Screening films with (11-20) faces for a target electron affinity

Using PBEsol in the unnamed plane-wave code, we look for a crystal with an electron affinity of 3.558 eV, within 0.070 eV, among 11 films with (11-20) faces. The candidates are calculated one by one. Earlier calculations give the band gap of each candidate, listed in the table below.

```json
[
  {"candidate": "CaCuP(11-20)", "crystal structure": "P6_3/mmc", "film": "4.0 Å", "band gap (eV)": 0.9},
  {"candidate": "Ge3Sn(11-20)", "crystal structure": "P3m1", "film": "4.2 Å, H-capped", "band gap (eV)": 2.5},
  {"candidate": "Ga5As3P2(11-20)", "crystal structure": "R3m", "film": "7.9 Å", "band gap (eV)": 1.0},
  {"candidate": "Al2In3As5(11-20)", "crystal structure": "R3m", "film": "6.3 Å", "band gap (eV)": 0.3},
  {"candidate": "AlInSbAs(11-20)", "crystal structure": "P3m1", "film": "8.6 Å", "band gap (eV)": 1.2},
  {"candidate": "Ga3In2As5(11-20)", "crystal structure": "R3m", "film": "6.2 Å", "band gap (eV)": 0.3},
  {"candidate": "ZnHgTeSe(11-20)", "crystal structure": "R3m", "film": "8.6 Å", "band gap (eV)": 0.9},
  {"candidate": "Mg3P2(11-20)", "crystal structure": "P-3m1", "film": "10.3 Å", "band gap (eV)": 0.8},
  {"candidate": "CuScO2(11-20)", "crystal structure": "R-3m", "film": "4.8 Å", "band gap (eV)": 2.1},
  {"candidate": "CdHgTeSe(11-20)", "crystal structure": "R3m", "film": "6.7 Å", "band gap (eV)": 0.9},
  {"candidate": "InAgO2(11-20)", "crystal structure": "R-3m", "film": "6.6 Å", "band gap (eV)": 0.6}
]
```

We pick candidates with one trend in mind. In earlier results for films with (11-20) faces, a larger band gap mostly came with a smaller electron affinity.

First we calculate CaCuP(11-20) and obtain 2.903 eV. That is too low, so the next candidate should have a smaller band gap: Al2In3As5(11-20), with 0.3 eV. It gives 4.768 eV. A linear estimate gives a band gap of about 0.7 eV for the target. The nearest remaining candidate is InAgO2(11-20) (0.6 eV), which gives 4.654 eV. Since we are above the target, we move to a larger band gap and try Mg3P2(11-20), with a band gap of 0.8 eV. This gives 3.582 eV. The result is within the tolerance, and this crystal is the one the search was after.